### The band gap of Mg2TiO4 (spinel) as a function of pressure: locating a target value

At what pressure does the band gap of Mg2TiO4 (spinel) reach 4.507 eV, to within 0.007 eV? We answer this with PBE calculations in VASP. Calculations are available only at 0, 2.5, 5, 7.5 and 10 GPa, so the answer has to be one of these settings.

Starting at 0 GPa, we find 4.359 eV. 2.5 GPa comes next, because the first run sat at an extreme of the range and fell short. It gives 4.403 eV. A linear estimate based on the last two results gives about 8.4 GPa. The closest setting available is 7.5 GPa, and there the result is 4.477 eV. A straight line through the last two runs reaches the target at about 9.5 GPa. The nearest available setting is 10 GPa, which gives 4.506 eV. That is close enough to 4.507 eV, and the search stops after four runs.